The aim is to find the share of V replaced by W at which Ti3V2Si3 (P6_3/mcm) has a longitudinal speed of sound of 6.694 km/s (tolerance 0.060 km/s). Calculations were run with PET-MAD-S 1.6 in UPET. The available settings are limited to 25, 50, 75 and 100 %.

The search begins at 100 %, which yields 6.257 km/s. An undershoot at the very first run, which used the outermost setting, leaves a single direction open. Moving one step in that direction, to 50 %, gives 6.829 km/s.

As the target is bracketed by 50 % and 100 %, a calculation at the intermediate setting 75 % follows, giving 6.509 km/s. No setting meets the target. The results for the neighbouring settings 50 % and 75 % lie either side of 6.694 km/s, but neither falls within the tolerance. The closer of the two is 50 %, at 6.829 km/s, and a straight line between them reaches 6.694 km/s at about 61 %.

All of the runs described above are given in the following table, in the order in which they were made.

```
share replaced (%)  longitudinal speed of sound (km/s)
100                                              6.257
50                                               6.829
75                                               6.509
```